**Finding a target lattice parameter a for K2TeO3 (P-3) by varying the share of K replaced by Na**

Using r2SCAN in VASP, we calculate the lattice parameter a of K2TeO3 (P-3) at several settings of the share of K replaced by Na, looking for the one that gives 6.097 Å within 0.030 Å. Runs are available at 0, 25, 50, 75 and 100 % and at no other settings.

Starting at 100 %, the calculation returns 5.753 Å.

The value from the first run, made at the end of the range, is too low. The remaining settings all lie on one side, so 75 % comes next. It yields 5.929 Å.

A straight line through the last two runs reaches the target at about 51 %. The nearest available setting is 50 %, which gives 6.047 Å.

The last step went the right way but not far enough, so we go further, to 25 %. This gives 6.116 Å.

This is within the tolerance of the target, so the search ends here after four runs.